Finding the share of Ge replaced by Si that gives LaNi2Ge2 (Fmmm) its wanted lattice parameter a

Calculations with PBE in CP2K tell us at which share of Ge replaced by Si the lattice parameter a of LaNi2Ge2 (Fmmm) equals 5.9357 Å within 0.0070 Å. The available runs use 0, 25, 50, 75 and 100 %, and nothing lies in between.

At 75 %, the first calculation yields 5.8642 Å. Too low, and with only one run we cannot yet choose a direction. At 25 %, the second run yields 5.9340 Å. This meets the target of 5.9357 Å within the tolerance, after two runs in total.